Target: a mean nearest-neighbour distance of 2.554 Å for MgCdSeS (P3m1), within 0.002 Å. The setting varied is biaxial strain in the (10-10) plane, and each run is carried out with vdW-DF-cx in SIESTA. No intermediate settings are available, as runs are limited to -2.4, -1.2, 0, +1.2 and +2.4 %.

The search begins with a run at 0 %. The result is 2.549 Å. At this point the result is too low. It is known that stretching a crystal usually moves its atoms apart, so the search moves to +2.4 %, obtaining 2.563 Å.

Drawing a straight line through the two most recent points suggests about +0.9 %. The closest setting that can be used is +1.2 %, yielding 2.555 Å. This meets the target of 2.554 Å within the tolerance, which concludes the search.

All runs from this workflow are summarised in the following table, in order of execution.

| strain (%) | mean nearest-neighbour distance (Å) |
|---|---|
| 0 | 2.549 |
| 2.4 | 2.563 |
| 1.2 | 2.555 |